This search covers 11 crystals that contain germanium. We seek a minimum direct gap of 0.70 eV within 0.05 eV. Each candidate is calculated in turn with r2SCAN in VASP.

The table lists the volume per atom of each candidate, taken from earlier calculations.

\begin{tabular}{lr}
\hline
candidate & volume per atom (Å³) \\
\hline
Si3Ge (Fmm2) & 21.85 \\
Ge4Te3Se (C2/m) & 25.46 \\
SiGe (Ama2) & 21.34 \\
GeSnTe2 (C2/m) & 29.65 \\
MgGeO2 (Pnma) & 13.37 \\
TiGe2SnO6 (Fm-3m) & 12.21 \\
CdCu2GeS4 (Pmn2\_1) & 19.81 \\
Si2Ge3Sn (Pmn2\_1) & 23.60 \\
Ge4SnTe4Se (Cm) & 28.12 \\
Cd2Ge2N3Cl3 (R3) & 16.74 \\
MgCu2GeTe4 (I-4) & 28.45 \\
\hline
\end{tabular}

Among crystals that contain germanium, those with a larger volume per atom mostly have a smaller minimum direct gap, according to earlier results. The search uses this trend.

For Cd2Ge2N3Cl3, the first candidate, the minimum direct gap is 1.48 eV. Too high, so a crystal with a larger volume per atom is tried: Si2Ge3Sn, at 23.60 Å³, which gives 0.25 eV. Linear estimate: a volume per atom of about 21.09 Å³. Nearest remaining candidate: SiGe, at 21.34 Å³. Result: 0.67 eV. This crystal matches the target of 0.70 eV. No further candidates are needed.